Target: transverse speed of sound of 2.72 km/s for NaLiS (half-Heusler), within 0.03 km/s. Setting to vary: share of Na replaced by Ag. Calculations with PBE in GPAW. We can compute at 0, 25, 50, 75 and 100 % and at no other settings.

At 100 % the value is 2.07 km/s.

Too low at the first run, which sat at the edge of the settings. So we can only go one way. The next run uses 75 %. Result: 2.14 km/s.

Still short of target. Pushed on to 50 %. Result is 2.23 km/s.

Step helped, but too small. Continued to 25 %. Value: 2.39 km/s.

Right direction, not far enough. Next: 0 %. It gives 2.73 km/s.

This meets the target of 2.72 km/s. Done after five runs.

Interpolation puts exactly 2.72 km/s at roughly 0.7 %.